### Searching crystals of three elements for a target minimum direct gap

I look for a minimum direct gap of 0.94 eV, within 0.10 eV, among 13 crystals of three elements. Each candidate is calculated separately with PBE in FLEUR MaX-R8.1. All structures had been relaxed with PBEsol first. I already have the mean atomic mass for each candidate. It is listed here:

| candidate | mean atomic mass (u) |
|---|---|
| AlAgO2 (P6_3/mmc) | 42 |
| Al2GaSb3 (Imm2) | 81 |
| BaSnS2 (R-3m) | 80 |
| K5AgTe3 (P-62m) | 76 |
| Ca2NF (P-3m1) | 28 |
| Ga4SbP3 (P-43m) | 62 |
| AlCuO2 (R-3m) | 31 |
| Ca3BiN (Pm-3m) | 69 |
| Zn5Se4S (R3m) | 67 |
| GaInO3 (R3c) | 47 |
| GaBiO3 (cubic perovskite) | 65 |
| Mg3Zn2O5 (I4/mmm) | 28 |
| ScB3N4 (P-43m) | 17 |

I rely on a trend seen in earlier results for crystals of three elements: a higher mean atomic mass usually means a smaller minimum direct gap. I begin with GaBiO3 and get a minimum direct gap of 1.97 eV. The result is above the target, so the next pick has a higher mean atomic mass. That is Al2GaSb3, with 81 u, and it gives 0.94 eV. Al2GaSb3 reaches 0.94 eV, close enough to 0.94 eV, after two runs.